## Determination of the biaxial strain in the (0001) plane at which YAlGaInO6 (R3) attains a target band gap

Target: a band gap of 4.52 eV (tolerance 0.01 eV) for YAlGaInO6 (R3), adjusted through the biaxial strain in the (0001) plane. Method: HSE06@PBE, GPAW. The calculations used crystal structures that had been relaxed with r2SCAN. Within this data set, the setting takes the values -0.5, 0, +0.5 and +1 % only.

The first run, at 0 %, gives 4.45 eV. This is below the target. A single run does not show which direction to take, so a second run was made at +1 %, giving 4.32 eV. A straight line through the last two runs reaches the target at about -0.54 %. The nearest available setting is -0.5 %, which gives 4.52 eV. With this result inside the tolerance, the search is complete. It required three runs.